The question addressed was which of 9 crystals that contain selenium would have a band gap of 0.476 eV with a tolerance of 0.100 eV. Calculations with HISS in the unnamed plane-wave code were performed on one candidate at a time. These calculations were performed on structures relaxed in advance with r2SCAN+D3(BJ).

The mean atomic mass of each candidate was already known and is listed in the following table.

```
candidate   structure  mean atomic mass (u)
ZrTi3Se4S4         Cm                    57
Zr3TiSe4S4         Cm                    64
GaSe              R3m                    74
TaSe5            Cmcm                    96
H3SeC4         P2_1/c                    16
NiSe2          P6_3mc                    72
SeC2S2N2         Pnma                    28
Sb2Se2S          R-3m                    87
Bi2Se2S          R-3m                   122
```

Among crystals that contain selenium, a higher mean atomic mass had been found mostly to go with a smaller band gap in earlier results. The search made use of this trend.

The search began with H3SeC4, which gave a band gap of 3.329 eV. To lower the result, a candidate with a higher mean atomic mass was selected, namely Sb2Se2S (87 u). It gave 0.460 eV. This crystal matched the target of 0.476 eV, and the search ended after two runs.